### Finding the biaxial strain in the (001) plane at which Ba2YInSe5 (Cmc2_1) reaches a target band gap

Calculations at the PBEsol level in GPAW 26.7.0 were used to locate the biaxial strain in the (001) plane at which Ba2YInSe5 (Cmc2_1) attains a band gap of 1.03 eV, to within 0.01 eV. Runs can be carried out only at 0, +1.5, +3 and +4.5 %, with no intermediate settings.

A first calculation at 0 % gives a value of 1.08 eV. With the first run placed at one end of the range of settings and its result too high, all remaining candidates lie on a single side. Among them, +3 % comes next, and it gives 0.96 eV. The linear estimate based on the last two runs is about +1.2 %, and the closest setting that can be used, +1.5 %, gives 1.03 eV. This agrees with the target of 1.03 eV within the tolerance, and the search therefore ends here.

A full record of these runs, arranged in the order in which they were performed, is given in the table that follows.

\begin{tabular}{lr}
\hline
strain (\%) & band gap (eV) \\
\hline
0 & 1.08 \\
3 & 0.96 \\
1.5 & 1.03 \\
\hline
\end{tabular}